Which of 13 crystals that contain cadmium has a maximum atomic spin moment of 2.255 μB, within 0.200 μB? To answer this, the maximum atomic spin moment was calculated for one candidate at a time with PBE in the unnamed code.

The volume per atom of each candidate, known from earlier calculations, is listed in the following table.

```
candidate,structure,volume per atom (Å³)
MnCdSe2,I4_1/amd,21.73
ZnCdCo2O4,Cm,13.13
CdNi3Ge4O8,Pm,14.29
CdCuF4,I4/mcm,12.89
MnCdTe2,I-42d,33.94
HfCdCu2O4,P-3m1,14.50
VCrCd2Pt2,Cm,20.04
MnCrCd2Pt2,Cm,20.30
EuCdTeS,R3m,27.92
CdCu2GeO4,P-3m1,13.72
CrCd2FePt2,R3m,20.01
Cr3AlCd2S8,R-3m,19.64
MgCd2CoO4,P3m1,14.34
```

The choice of candidates was guided by earlier results for crystals that contain cadmium, in which those with a larger volume per atom mostly show a larger maximum atomic spin moment. The search opens with Cr3AlCd2S8, whose maximum atomic spin moment comes out at 2.709 μB. Too high. A crystal with a smaller volume per atom is chosen, MgCd2CoO4 (14.34 Å³), and gives 2.365 μB. Hence this crystal is the one being looked for, and no further candidates need to be examined.